Among 11 crystals of four elements, we look for a maximum zone-centre phonon frequency without LO shift of 255.9 cm⁻¹, allowing 20.0 cm⁻¹. Candidates are calculated one after another with PET-OMat-S in UPET 0.3.1. For all candidates, the mean atomic mass is known in advance:

| candidate | structure | mean atomic mass (u) |
|---|---|---|
| TiVMoC2 | R3m | 43.8 |
| NbCrRu4N6 | P-3m1 | 52.8 |
| MgCd5Te4Se2 | P3m1 | 104.6 |
| Ta3Co2NiSi3 | P3m1 | 89.3 |
| TaNbZnO6 | P4_2nm | 48.4 |
| TaWSiC | Pmm2 | 101.2 |
| AlRuBi2O6 | Pmm2 | 64.2 |
| BaHfNiO4 | I4mm | 62.6 |
| Mn2FeNi4Pt | Pmm2 | 74.4 |
| GaInCo6N2 | P4/mmm | 56.6 |
| CuAuPdSn | Pmm2 | 121.4 |

For crystals of four elements, earlier results suggest that the maximum zone-centre phonon frequency without LO shift is mostly lower where the mean atomic mass is higher, and the search follows this trend.

Our first calculation, for TaWSiC, yields 587.9 cm⁻¹.

To bring the value down, the search moves to a higher mean atomic mass and takes CuAuPdSn (121.4 u), which gives 176.3 cm⁻¹.

The value is too low, and MgCd5Te4Se2, having a lower mean atomic mass of 104.6 u, is therefore examined. It gives 258.9 cm⁻¹.

With this result the crystal meets the target of 255.9 cm⁻¹, and we stop after three runs.